Among 13 crystals of space group Pmma, I looked for one with a density of 8.1 g/cm³ (within 0.4 g/cm³), calculating candidates one by one with PBE in SIESTA. Each candidate's mean atomic mass, which was available beforehand, is given below.

```
candidate  mean atomic mass (u)
ZrHfO4                    55.62
ZrTiGe2                   71.09
ZrTaSi4                   64.09
PtMo                     145.52
InCu3O2                   56.24
IrW                      188.03
ZrTiO4                    33.85
VWO5                      44.97
AuTe2I                   144.77
TaNbO4F2                  46.98
TiTaSi4                   56.86
HfTaSi4                   78.63
TaSbO5                    54.67
```

Among crystals of space group Pmma, a higher mean atomic mass has generally gone together with a higher density in earlier results. The selection here is guided accordingly.

For the first candidate, TaSbO5, the density comes out as 6.3 g/cm³.

Since the result is below the target, I chose a crystal with a higher mean atomic mass, namely ZrTiGe2 (71.09 u), which gave 6.5 g/cm³.

Too low, so HfTaSi4 was next, as its mean atomic mass of 78.63 u is higher. The result was 8.3 g/cm³.

This crystal is therefore the one that was sought.